### Determination of the share of Sn replaced by Ge at which ZnSn3O4 (Pmm2) attains a target lattice parameter c

Calculations with rVV10 in the unnamed plane-wave code were used to find the share of Sn replaced by Ge that brings the lattice parameter c of ZnSn3O4 (Pmm2) to 4.77 Å within 0.01 Å. The computed settings are restricted to 0, 33.3, 66.7 and 100 %.

A first run was made at 100 %. It gives 4.56 Å. An end setting was used first and its value is too low. Only one side is left to search, and 66.7 % comes next, with 4.63 Å. A straight line through the last two runs reaches the target at about 0 %. The nearest available setting is 0 %, which gives 4.84 Å. Drawing a straight line through the last two points places the target at about 22 %. The run at 33.3 %, the nearest available setting, gives 4.77 Å. This value lies within the tolerance of the target, and the search stops here.